# Which of the crystals of space group Cm that contain sulfur has the wanted band gap

Using r2SCAN in GPAW, we calculate the band gap of 11 crystals of space group Cm that contain sulfur one by one until we find a band gap of 1.557 eV within 0.100 eV.

Previous calculations have already given the formation energy of all candidates, summarised below.

\begin{tabular}{lr}
\hline
candidate & formation energy (eV/atom) \\
\hline
MgCd2HgTe2S2 & -0.7042 \\
TaNbW2S5O3 & -1.3100 \\
Zn3Cd2SeS4 & -0.8940 \\
Cd7Te3Se3S & -0.5282 \\
Mg2ZnCdSeS3 & -1.2353 \\
Tl3AsSe2S & -0.3832 \\
Zn2Cd9HgS12 & -0.7949 \\
Mg4TeSeS2 & -1.4320 \\
Ge3Sn2Se4S & -0.2466 \\
Mg2ZnCdSe2S2 & -1.0809 \\
K3NaAg8S6 & -0.5868 \\
\hline
\end{tabular}

In earlier work on crystals of space group Cm that contain sulfur, crystals with a higher formation energy mostly had a smaller band gap. We rely on this trend, within crystals of space group Cm that contain sulfur, to pick the next candidate.

For Mg2ZnCdSeS3, the first crystal we calculate, the band gap is 2.601 eV. The value exceeds the target. Next is Zn2Cd9HgS12, with a higher formation energy, namely -0.7949 eV/atom. The calculation gives 1.494 eV. This is the crystal that meets the target of 1.557 eV, so the search is complete.